# A crystal with a chosen effective electron mass, picked from crystals that contain gallium

Among 12 crystals that contain gallium, which one has an effective electron mass of 0.170 mₑ, within 0.020 mₑ? PBEsol calculations in VASP 6.6.1 are run for one candidate at a time.

From earlier calculations, the candidates have the following values of minimum direct gap.

| candidate | structure | minimum direct gap (eV) |
|---|---|---|
| Ga2HgPb2O6 | R-3m | 1.4 |
| Al3Ga2In3N8 | Pm | 1.1 |
| Y2GaInN4 | R3m | 1.2 |
| Al2Ga5BiO12 | R3 | 2.6 |
| BaGaBH2O3 | P6_3/m | 3.8 |
| Sc2GaBiN4 | C2/m | 1.8 |
| ScGaInBN4 | P2/m | 1.7 |
| AlGa3As3P | Amm2 | 0.9 |
| GaInBi2O6 | P-6m2 | 1.9 |
| AlGaIn2N4 | P-42m | 0.8 |
| AlGa2InP4 | Pm | 1.5 |
| NaGaS2 | I-42d | 2.6 |

Earlier results for crystals that contain gallium show that a larger minimum direct gap mostly goes with a larger effective electron mass. This guides the choice. The first candidate is AlGaIn2N4. Its effective electron mass is 0.111 mₑ. The result is below the target. Al3Ga2In3N8 has a larger minimum direct gap (1.1 eV) and is tried next. It gives 0.168 mₑ. This is the crystal searched for. The search ends.